**Search over the share of Ti replaced by V for a specified density in TiO2 (I4_1/amd)**

This workflow searches for the share of Ti replaced by V that brings the density of TiO2 (I4_1/amd) to 4.02 g/cm³ (tolerance 0.01 g/cm³). Each run is a CHGNet 0.3.0 calculation in the chgnet package. The workflow supports runs at the following settings only: 0, 25, 50, 75 and 100 %.

A first calculation at 0 % returns 3.77 g/cm³. With the first run at the limit of the range giving too low a value, the remaining settings all lie on one side of it. Of these, 50 % is taken next. The result is 3.87 g/cm³. The change was in the right direction but too small, so we go further, to 100 %, which yields 4.01 g/cm³. With this value inside the tolerance, the workflow finishes.